At which pressure does the lattice parameter a of NaLaZr2O6 (Pmm2) reach 4.060 Å, within 0.004 Å? Calculations with PBE in VASP answer this. Runs could be performed at 0, 3, 6 and 9 GPa and at no other settings.

A first calculation at 0 GPa gives 4.110 Å.

Here the value was too high, and pressure usually shortens the lattice parameters. The next setting chosen on that basis was 3 GPa, giving 4.085 Å.

By a linear estimate from the last two runs, the target lies at about 6.0 GPa. At 6 GPa, the nearest setting available, the value is 4.061 Å.

Since this is within the tolerance of the target value, the search was complete after three runs.